Among 8 sheets that contain phosphorus, one with an electron affinity of 4.852 eV (tolerance 0.030 eV) is wanted. Candidates are calculated singly with LDA in GPAW 26.7.0. Structure relaxation was done earlier, with rev-vdW-DF2.

Earlier calculations give the following values of band gap for the candidates.

| candidate | form | band gap (eV) |
|---|---|---|
| PtSnP2Se6 | 2 layers | 0.76 |
| MnSnP2S6 | single layer | 0.94 |
| SnPS3 | single layer | 1.61 |
| GeSnPCl | 2 layers | 1.01 |
| CdSnP2S6 | single layer | 1.86 |
| CrAgP2Se6 | 2 layers | 0.66 |
| GePbPBr | 2 layers | 0.52 |
| CrPS4 | 2 layers | 0.42 |

Among sheets that contain phosphorus, a larger band gap has mostly gone with a smaller electron affinity in earlier results. The search uses this to pick candidates.

Starting with CrPS4, we obtain an electron affinity of 5.370 eV.

Since the value is too high, we choose GeSnPCl, whose band gap is larger at 1.01 eV. The result is 4.628 eV.

A linear estimate from the last two results points to a band gap near 0.83 eV. The closest remaining candidate is PtSnP2Se6, at 0.76 eV, with a result of 4.839 eV.

This crystal matches the target of 4.852 eV, and the search ends after three runs.